Problem: find the biaxial strain in the (110) plane for which the density of BaSrHf2O6 (P4/mmm) is 7.49 g/cm³, within 0.02 g/cm³. Method: calculations with RPBE, carried out in SIESTA. Runs are possible at -1.6, -0.8, 0, +0.8 and +1.6 % and at no other setting.

A first run is made at 0 %, and it gives 7.57 g/cm³. It is known that stretching a crystal usually lowers its density. Since the value so far is too high, this points the search toward +0.8 %, and that setting gives 7.49 g/cm³. The search is therefore complete after two runs, with the result within the tolerance.